Which of 12 crystals that contain nitrogen has a transverse speed of sound of 2.0 km/s, within 0.1 km/s? The transverse speed of sound is calculated with SevenNet-0+D3(BJ) in SevenNet for one candidate at a time.

The table below lists the volume per atom of every candidate, taken from earlier calculations.

```
candidate	structure	volume per atom (Å³)
Y4AlGaIn4N10	P2/m	12.60
Sc4AlN5	R-3m	10.54
YSc4AlN6	Cm	11.33
GaAlN2	P3m1	10.94
Lu2InN3	Immm	13.04
Al2InN3	Immm	9.80
AlIn2AsN2	Cm	17.57
Si5SnN8	F-43m	9.25
SrTaNO2	P4mm	13.36
Sc4AlN5	C2/m	10.61
YScInN3	P3m1	12.68
Al2GaB3N6	Cm	8.21
```

Within crystals that contain nitrogen, earlier results link a larger volume per atom to a smaller value of transverse speed of sound in most cases. The candidates are chosen accordingly.

First, Lu2InN3 is calculated, giving a transverse speed of sound of 2.8 km/s.

Too high a value calls for a larger volume per atom, so SrTaNO2 (13.36 Å³) follows. It gives 3.5 km/s.

The result for SrTaNO2 moved away from the target, against the rule of thumb, so the volume per atom does not account for everything. The search continues. To bring the value down, the next candidate is AlIn2AsN2, with a larger volume per atom of 17.57 Å³. Its result is 2.0 km/s.

With this result the search for a crystal matching 2.0 km/s is complete.